Which of 9 crystals that contain barium has a formation energy of -0.830 eV/atom, within 0.200 eV/atom? We calculate the formation energy one candidate at a time with LDA in GPAW 26.7.0.

Earlier calculations give the volume per atom of each candidate:

| candidate | structure | volume per atom (Å³) |
|---|---|---|
| CsBa2 | P6_3/mmc | 67.463 |
| BaSrTaAlO6 | F-43m | 11.859 |
| Ba2TiVS6 | P-3m1 | 20.681 |
| BaLiP | P-62m | 24.360 |
| BaSrHf2O6 | P4/mmm | 13.767 |
| Ba2ZrPbO6 | P4/mmm | 14.605 |
| BaCaHf2O6 | Pm | 13.736 |
| Ba2SbAsS6 | Fm-3m | 23.427 |
| Cs4Ba5Na3 | Amm2 | 60.172 |

Among crystals that contain barium, a larger volume per atom has mostly gone with a higher formation energy in earlier results, and this guides the search. CsBa2 is tried first, with a formation energy of 0.173 eV/atom. Since the value lies above the target, we turn to Cs4Ba5Na3, whose volume per atom is smaller at 60.172 Å³. It gives 0.133 eV/atom. The value is too high. BaLiP, with a smaller volume per atom (24.360 Å³), gives -0.911 eV/atom. This crystal meets the target of -0.830 eV/atom, ending the search after three runs.